The biaxial strain in the (001) plane required for CsAs4F13 (I-4) to have a band gap of 5.30 eV, within a tolerance of 0.01 eV, is found through a series of PBE calculations in GPAW. The geometries used here come from an earlier relaxation with PBEsol. Runs can be carried out at -3, -2, -1 and 0 %, and at no other setting.

At 0 %, the initial run gives 5.33 eV. The value from the first run, made at the end of the available range, is too high. The search accordingly moves to the settings that remain on one side, beginning with -2 %, which gives 5.27 eV. By a linear estimate through the last two points, the target lies at about -1.0 %. The next run therefore uses -1 % and gives 5.30 eV. This satisfies the tolerance, which concludes the search.